Here, 12 crystals that contain carbon are candidates for an elastic constant C13 of 260 GPa, with a tolerance of 7 GPa. Their elastic constants C13 are calculated singly with PET-OMAD-S, run in UPET 0.3.1, until one fits.

Earlier calculations provide the volume per atom of each candidate, as listed below.

| candidate | structure | volume per atom (Å³) |
|---|---|---|
| HfNbC2 | I4_1/amd | 11.565 |
| VSi5C6 | P-4m2 | 10.533 |
| GeSnPb3C3 | R3m | 20.384 |
| TaVMo2C4 | R3m | 10.033 |
| WMo2C3 | P-6m2 | 10.218 |
| Ge2Pb5C3 | R3m | 22.775 |
| HfTiC2 | P4/mmm | 11.178 |
| Ta3Al4C6 | R-3m | 11.120 |
| WSiC2 | P-4m2 | 11.559 |
| Ta2V2CN3 | P-6m2 | 9.732 |
| TaNb2WC2 | P3m1 | 13.348 |
| Zn4C3 | R-3m | 11.964 |

For crystals that contain carbon, earlier work suggests a general tendency: where the volume per atom is larger, the elastic constant C13 is mostly lower. The search makes use of this.

The first calculation, for Ta3Al4C6, yields 113 GPa.

Too low, then. Moving to a smaller volume per atom leads to Ta2V2CN3 (9.732 Å³), for which the calculation returns 259 GPa.

This crystal is therefore the one sought, and the search ends here.